### Matching a given work function among films with (100) faces that contain tin

Which of 16 films with (100) faces that contain tin has a work function of 4.18 eV, within 0.03 eV? To answer this, the work function is computed for each candidate in turn, with PBEsol in VASP. Earlier calculations give the following values of mean nearest-neighbour distance for the candidates.

```
candidate,crystal structure,film,mean nearest-neighbour distance (Å)
Nb3Si3SnAs2(100),–,"10 Å, Sn at the surface",2.581
CoAg2Sn(100),P4/nmm,4.1 Å,2.569
NiCu2Sn(100),Pmn2_1,6.4 Å,2.566
SnBi(100),I-4m2,15.5 Å,3.120
Cu2AgSn2(100),C2/m,3.9 Å,2.666
Si2Sn(100),–,"9 Å, Si at the surface",2.809
Ni2AgSn(100),–,"7 Å, Ni at the surface",2.598
Al3Sn(100),I4/mmm,10.6 Å,2.945
Pt2SiSn(100),Pmn2_1,5.4 Å,2.449
Ge2Sn(100),–,"9 Å, Ge at the surface",2.877
AlSnBrN2(100),I-4m2,3.7 Å,1.947
CuAg2Sn(100),Pmn2_1,9.2 Å,2.769
SnPb4Se5(100),I4/mmm,6.4 Å,2.846
NaSn2(100),Fmmm,9.3 Å,3.088
In3Sn2(100),–,"8 Å, Sn at the surface",3.065
NiCuAgSn(100),Pmn2_1,4.3 Å,2.532
```

In selecting candidates, use was made of the observation that films with (100) faces that contain tin with a larger mean nearest-neighbour distance mostly have a smaller work function, according to earlier results. For the first candidate, CuAg2Sn(100), the work function comes out as 4.52 eV. The result lies above the target, so In3Sn2(100), whose mean nearest-neighbour distance is larger at 3.065 Å, is calculated next. It yields 3.99 eV. A linear estimate from the last two results places the target near a mean nearest-neighbour distance of 2.959 Å. The closest remaining candidate is Al3Sn(100) (2.945 Å), which gives 4.19 eV. This crystal is therefore the one sought.